# Finding a crystal with a given change in volume per atom among point defects in crystals that contain aluminium

The task: among 10 point defects in crystals that contain aluminium, find one with a change in volume per atom of 0.866 %, give or take 0.070 %. Each candidate is calculated separately with GFN1-xTB, using tblite 0.8.0. From earlier calculations we already know the distance to the site's neighbours of every candidate:

| candidate | crystal structure | defect | mean distance to neighbours (Å) |
|---|---|---|---|
| Al2In2AsP3 | Pm | Te-doped, cell of 32 atoms | 2.7970 |
| Al2In5AsP6 | Imm2 | 20% Sn | 2.5188 |
| Al2AsP | R3m | Sn-doped, cell of 28 atoms | 2.6775 |
| Al5GaAs2P4 | Cm | Sb-doped, cell of 36 atoms | 2.5966 |
| Al2Ga2InAs5 | R3m | Si-doped, cell of 30 atoms | 2.3559 |
| Al2GaAs3 | Imm2 | 10% Si | 2.3546 |
| AlGaInP3 | Imm2 | Sb-doped, cell of 30 atoms | 2.6834 |
| Al4AsP3 | R3m | Ge-doped, cell of 32 atoms | 2.5246 |
| GaAlAs2 | P3m1 | Sn-doped, cell of 36 atoms | 2.5538 |
| AlAs | wurtzite | 5.56% Pb | 2.7988 |

This trend holds for point defects in crystals that contain aluminium in earlier results: a larger distance to the site's neighbours mostly comes with a larger change in volume per atom. It helps us decide which candidate to try.

Starting with Te-doped Al2In2AsP3, we get 1.437 %. That's above the target. Next is Sb-doped AlGaInP3, whose distance to the site's neighbours is smaller at 2.6834 Å, and it gives 0.912 %. So this crystal is the one we were looking for.